Among 13 crystals of two elements, one is sought whose minimum direct gap equals 1.0 eV to within 0.2 eV. Candidates are calculated one by one with MS2 in GPAW 26.7.0. The geometries come from an earlier relaxation with PBE.

The table gives the known mean atomic mass for every candidate.

| candidate | mean atomic mass (u) |
|---|---|
| AlP (wurtzite) | 28.98 |
| Si2Ge (C2/m) | 42.93 |
| Si3N4 (Fd-3m) | 20.04 |
| TiO2 (I4_1/amd) | 26.62 |
| ScN (P6_3/mmc) | 29.48 |
| SnO2 (P4_2/nmc) | 50.24 |
| MnTe (NiAs type) | 91.27 |
| TiO2 (Pa-3) | 26.62 |
| GaN (wurtzite) | 41.87 |
| HfO2 (P4_2/nmc) | 70.16 |
| KCl (rock salt) | 37.27 |
| TiO2 (Fd-3m) | 26.62 |
| BN (wurtzite) | 12.41 |

Among crystals of two elements, a higher mean atomic mass has mostly gone with a smaller minimum direct gap in earlier results. The choice of candidates follows this. The first candidate is ScN. Its minimum direct gap comes out as 1.5 eV. The result exceeds the target. The next candidate should have a higher mean atomic mass, and GaN, at 41.87 u, is chosen. It yields 1.8 eV. The rule of thumb fails for GaN, whose result moved away from the target. The mean atomic mass is therefore only a partial guide, and the search continues. A value above the target calls for a higher mean atomic mass. The choice is SnO2, whose mean atomic mass is 50.24 u, and its result is 1.1 eV. This crystal is the one sought, and the search ends.